Here we search for an ionisation energy of 6.520 eV, within 0.040 eV, among 12 sheets that contain hafnium. Candidates are calculated one at a time with LDA in GPAW. Before these calculations, all structures were relaxed with r2SCAN+D3(BJ).

For each candidate, the band gap is known from earlier calculations, as shown in the table.

```
candidate          form  band gap (eV)
Zr2HfSe6       3 layers           0.36
HfTiS4         2 layers           0.38
HfSn2S6    single layer           0.84
Hf2TeSeS2  single layer           0.00
HfS2           3 layers           1.05
ZrHfSn2S8  single layer           1.19
ZrHf2Se6       2 layers           0.33
ZrHfSe3S   single layer           0.45
HfSnS4     single layer           0.21
ZrHfS4     single layer           1.00
Hf3SeS5        3 layers           0.87
HfSn2Se5S  single layer           0.29
```

Earlier results for sheets that contain hafnium show that those with a larger band gap mostly have a higher ionisation energy. We use this to guide the choice. First we calculate Hf3SeS5 and obtain 6.375 eV. The result is below the target. We therefore pick a crystal with a larger band gap, ZrHfS4 (1.00 eV), and get 6.557 eV. This lies within the tolerance of the target, so we have found our crystal.